**Search for a specified band gap in crystals that contain germanium**

This section identifies which of 10 crystals that contain germanium reaches a band gap of 1.481 eV to within 0.100 eV. Each candidate is calculated in turn with r2SCAN in the unnamed code. All structures used here were relaxed beforehand with PBEsol.

The candidates and their known mean atomic mass are as follows.

<table>
<tr><th>candidate</th><th>structure</th><th>mean atomic mass (u)</th></tr>
<tr><td>YCo2Ge2</td><td>I4/mmm</td><td>70.41</td></tr>
<tr><td>ZnGeO3</td><td>R-3</td><td>37.20</td></tr>
<tr><td>Si5Ge2PbC4</td><td>P3m1</td><td>45.08</td></tr>
<tr><td>Sr2LiGe3</td><td>Pnnm</td><td>66.68</td></tr>
<tr><td>CaCdGeP2</td><td>P6_3mc</td><td>57.41</td></tr>
<tr><td>Mn2CoRuGe2</td><td>P-6m2</td><td>69.19</td></tr>
<tr><td>Ge2SnN4</td><td>R3m</td><td>45.71</td></tr>
<tr><td>ZrSi3Ge2N8</td><td>Pm</td><td>30.91</td></tr>
<tr><td>GeSnPb2C2</td><td>Imm2</td><td>104.96</td></tr>
<tr><td>Cs2GePbCl6</td><td>Fm-3m</td><td>75.84</td></tr>
</table>

Earlier results for crystals that contain germanium show that those with a higher mean atomic mass mostly have a smaller band gap. This guides the choice of candidates.

As the first candidate, CaCdGeP2 has a band gap of 0.153 eV.

This is below the target, so a crystal with a lower mean atomic mass is next: ZnGeO3, with 37.20 u. It gives 3.103 eV.

Drawing a straight line through the last two points gives a mean atomic mass of about 48.31 u for the target. Ge2SnN4, with 45.71 u, is the nearest of those left and gives 1.392 eV.

This matches the target of 1.481 eV, so the search ends with this crystal.